To determine which of 14 films that contain germanium has an ionisation energy of 6.12 eV (tolerance 0.10 eV), successive PBE calculations were performed in CP2K, one candidate at a time. The geometries were taken from earlier relaxations performed with LDA. The table below gives the band gap of every candidate as known from previous calculations.

```
candidate,crystal structure,film,band gap (eV)
GeSn(10-10),wurtzite,"3.7 Å, H-capped",1.40
CsLiGeCl6(111),–,"11 Å, Li at the surface",1.94
Ga2GeTe(11-20),R3m,8.3 Å,0.56
Mg4SiGe(101),P4/mmm,7.2 Å,0.64
Si3Ge2C(100),I-4m2,3.6 Å,0.20
CsAgGeCl6(111),–,"11 Å, Ag at the surface",1.59
ZnGeAs2(110),I-42d,7.9 Å,0.37
Si2GeC(11-20),P3m1,6.8 Å,0.16
Cs2GeCl6(111),–,"11 Å, Cs at the surface",2.30
MgGeO3(11-20),R-3,4.9 Å,2.79
CsCuGeCl6(111),–,"11 Å, Cu at the surface",0.16
Ge3N4(0001),P6_3/m,6.1 Å,1.24
Si2GeN4(010),P2_1/m,5.9 Å,1.68
Si2GeSn(100),Pmma,"6.0 Å, H-capped",0.83
```

The selection relied on a trend seen in earlier results for films that contain germanium, in which a larger band gap usually accompanies a higher ionisation energy.

We began with Si2GeSn(100), for which the ionisation energy was calculated to be 4.52 eV. The result lies below the target. The next candidate, CsLiGeCl6(111), has a larger band gap (1.94 eV) and gave 7.71 eV. Joining the last two results by a straight line gives a band gap of approximately 1.39 eV for the target. The candidate nearest to this, GeSn(10-10) (1.40 eV), returned 4.89 eV. A linear estimate based on the two latest results puts the target near a band gap of 1.64 eV. The nearest remaining candidate is Si2GeN4(010), with 1.68 eV, which yielded 6.21 eV. This crystal thus satisfies the target of 6.12 eV and concludes the search.